## Volume per atom of TiN (rock salt) as a function of biaxial strain in the (001) plane

The target is a volume per atom of 8.68 Å³ for TiN (rock salt), within 0.04 Å³. I varied the biaxial strain in the (001) plane and calculated each setting with LDA in CP2K. The runs are limited to -3, -1.5, 0, +1.5 and +3 %.

Starting at 0 %, I got 9.08 Å³.

Right now the value is too high. Since stretching a crystal usually gives it more volume, I moved to −3 %. The value there is 8.65 Å³.

That result meets the target within the tolerance. No further runs are needed.

By interpolation between the runs, 8.68 Å³ falls at about −2.79 %.